The question is which of 11 crystals that contain oxygen has a density of 8.4 g/cm³, within 0.1 g/cm³. The density is calculated for one candidate at a time with PBEsol in VASP 6.6.1.

The known values of mean atomic mass for all candidates are given in the following table.

\begin{tabular}{lr}
\hline
candidate & mean atomic mass (u) \\
\hline
Y2TiAlO6 (Fm-3m) & 34.9 \\
HfSnO3 (Pnma) & 69.0 \\
HfTi2VO8 (Pmmm) & 37.8 \\
BaSrNiSbO6 (F-43m) & 50.1 \\
CsLiBi2O6 (R32) & 65.4 \\
W2SiGeO8 (Cmmm) & 49.7 \\
Ca2InSbO6 (P4/mmm) & 41.3 \\
Ni3SeO6 (R3) & 35.1 \\
Mg2Zn4Ga3InO12 (Pm) & 37.6 \\
Ba2TaInO6 (Fm-3m) & 66.6 \\
LuYV2O8 (I-4) & 41.1 \\
\hline
\end{tabular}

Among crystals that contain oxygen, mean atomic mass and density mostly rise together according to earlier results. This trend was used to pick the next candidate. Mg2Zn4Ga3InO12 was calculated first and gives 5.4 g/cm³. To bring the result up, HfSnO3 was tried, having a higher mean atomic mass of 69.0 u. It gives 8.3 g/cm³. This is therefore the crystal that was being looked for, with the target of 8.4 g/cm³ met within tolerance.